Minimum optical phonon frequency screening across crystals of space group R3m

Question: which of 13 crystals of space group R3m has a minimum optical phonon frequency of 141 cm⁻¹, within 5 cm⁻¹? The minimum optical phonon frequency is calculated with SevenNet-0 in SevenNet, one candidate at a time.

Known mean atomic mass of the candidates:

| candidate | mean atomic mass (u) |
|---|---|
| Rb2Ba3Sr3 | 106 |
| Hf4TiCN4 | 83 |
| ZrHfSn2O6 | 60 |
| Sr2ClF3 | 45 |
| BaScNbSnO6 | 49 |
| ZrSiC2 | 36 |
| Ti4CrFe2Co | 52 |
| BaPbO3 | 79 |
| AlGa4As4N | 62 |
| ZnSiN2 | 30 |
| Si7GeC8 | 23 |
| Si8Ge5C | 43 |
| B2PN | 17 |

The selection uses a trend seen in earlier results for crystals of space group R3m: a higher mean atomic mass mostly comes with a lower minimum optical phonon frequency.

1. The first candidate is Ti4CrFe2Co. Its minimum optical phonon frequency comes out as 89 cm⁻¹.
2. Too low. Moving to a lower mean atomic mass, ZnSiN2 (30 u) is calculated next and gives 164 cm⁻¹.
3. The straight line through the two latest results reaches the target near a mean atomic mass of 37 u. The nearest candidate left is ZrSiC2, at 36 u, which gives 142 cm⁻¹.

This meets the target within the tolerance, and the search among the crystals ends here.